We have 11 crystals that contain zirconium. We want one with a density of 10.2 g/cm³, give or take 0.1 g/cm³. Each candidate is calculated separately with PBEsol in GPAW 26.7.0. Each candidate has a known mean atomic mass. The following table lists them.

| candidate | mean atomic mass (u) |
|---|---|
| ZrNbSi2O8 (I-4m2) | 30.69 |
| ScZr4AlN2 (P-6m2) | 58.11 |
| Sr3ZrTi2O9 (P4/mmm) | 39.59 |
| Zr2HfTi3Al2Ni (Amm2) | 68.58 |
| ZrHfSn2O6 (Pmm2) | 60.31 |
| Zr3Ti3SiGe2 (P-62m) | 65.62 |
| ZrTiSn2O6 (R3m) | 47.25 |
| ZrSiO4 (I4_1/amd) | 30.55 |
| ZrHfMo4 (F-43m) | 108.92 |
| BaSrZrHfO6 (Cm) | 59.07 |
| ZrTi3Ni4Sn4 (P-43m) | 78.70 |

Earlier results for crystals that contain zirconium show a trend. Those with a higher mean atomic mass mostly have a higher density. We use this to guide our choice. We start with ZrHfSn2O6. The calculation gives 7.1 g/cm³. This falls short of the target. Next we look for a higher mean atomic mass. We take ZrHfMo4, whose mean atomic mass is 108.92 u. It yields 10.2 g/cm³. That is a match. The crystal meets the target of 10.2 g/cm³, and the search ends after two runs.